**Finding the biaxial strain in the (010) plane that gives Mg3Te2Se (Imm2) the wanted volume per atom**

We seek the biaxial strain in the (010) plane at which Mg3Te2Se (Imm2) attains a volume per atom of 30.186 Å³ to within 0.040 Å³, determining it through LDA calculations in GPAW 26.7.0. In practice this question can only be addressed at 0, +0.75, +1.5 and +2.25 %, since these are the only settings at which runs are possible.

At 0 %, the initial calculation yields 29.704 Å³. The result so far was too low, and since stretching a crystal usually gives it more volume, the next run used +0.75 %, which gave 29.936 Å³.

Linear estimation from the two most recent results places the target near +1.56 %. The closest setting on offer is +1.5 %, where the result is 30.176 Å³. This value is within the tolerance of the target, so no further runs were needed, and the search was complete after three runs.